The task is to find the biaxial strain in its plane at which the mean nearest-neighbour distance of Sb2Te3 (single layer) reaches 3.0647 Å, within 0.0030 Å. PBEsol calculations in GPAW 26.7.0 provide the answer. The setup permits calculations at 0, +1.5, +3 and +6 % and at no other settings.

At 0 %, the first run yields 3.0051 Å. The current result is too low, and stretching a crystal usually moves its atoms apart. The search therefore tries +1.5 % next and obtains 3.0194 Å. The linear estimate from the last two runs puts the target near +6.3 %. We run the closest setting, +6 %, and get 3.0652 Å. This is close enough to 3.0647 Å to meet the tolerance, so no further runs follow.